Here is how I found the biaxial strain in the (0001) plane at which Ga2InP3 (P3m1) has a volume per atom of 22.30 Å³, to within 0.02 Å³. All runs were done with PBEsol in VASP. Bear in mind that the calculations can be set up at 0, +0.5, +1 and +1.5 % and at no other settings.

My starting point was 0 %, and the result there was 21.81 Å³. The value so far was too low, and since stretching a crystal usually gives it more volume, the next setting had to lie on the side that corrects this. I chose +0.5 %, which gave 21.97 Å³. The last two runs, joined by a straight line, point to about +1.53 %. I ran the nearest setting available, +1.5 %, which came out at 22.30 Å³. Since this lies within the tolerance, the search was complete after three runs.